Worked example: the biaxial strain in the (001) plane at which TiNbPb2O6 (P4/mmm) reaches a given volume per atom

The task is to find the biaxial strain in the (001) plane at which TiNbPb2O6 (P4/mmm) has a volume per atom of 13.094 Å³, within 0.020 Å³. Each trial is a PBE calculation in VASP. Runs are available at -2.25, -1.5, -0.75 and 0 % only, so the answer must be sought among these settings.

At -1.5 % the calculation gives 12.848 Å³. It is known that stretching a crystal usually gives it more volume. With the present result too low, that points us towards -0.75 %, and the calculation there gives 12.966 Å³. Drawing a straight line through the two most recent results, we expect the target near +0.06 %. We therefore run at 0 %, the closest setting to hand, and obtain 13.087 Å³. The value is now close enough to 13.094 Å³, and no further runs are needed.